# Finding the biaxial strain in the (001) plane that gives Cu2HgSnSe4 (I-42m) the wanted volume per atom

This section looks for the biaxial strain in the (001) plane that brings the volume per atom of Cu2HgSnSe4 (I-42m) to 24.420 Å³ within 0.020 Å³. Each run is a PBEsol calculation in GPAW. Calculations are limited to this set: -1.2, 0, +1.2 and +2.4 %.

We start at 0 % and get 24.264 Å³. It helps to remember that stretching a crystal usually gives it more volume. Our value is too low, so +2.4 % is the next setting on the right side, and it gives 24.577 Å³. The linear estimate from the last two runs is about +1.2 %. At +1.2 %, the nearest available setting, we get 24.433 Å³. The result lies within the tolerance, which completes the search.